Adjusting pressure to reach a target change in volume per atom for MoB2 (P6/mmm)

Search over pressure for MoB2 (P6/mmm): the change in volume per atom should come to -1.331 % within 0.200 %. Calculations: LDA, CP2K 2026.2. Only the settings 5, 10, 15 and 20 GPa are open for runs.

First run at 20 GPa: -5.232 %.

The first run used a setting at one end of the available range, and its value came out too low. Only settings on one side remain, so the next run uses 15 GPa. It gives -4.050 %.

On a straight line through the last two runs, the target falls at about 3.5 GPa. The run at 5 GPa, closest to that, gives -1.446 %.

That is near enough to -1.331 %, so the search ends after three runs.

Each run from the text above is listed below in the sequence in which it was done.

| pressure (GPa) | change in volume (%) |
|---|---|
| 20 | -5.232 |
| 15 | -4.050 |
| 5 | -1.446 |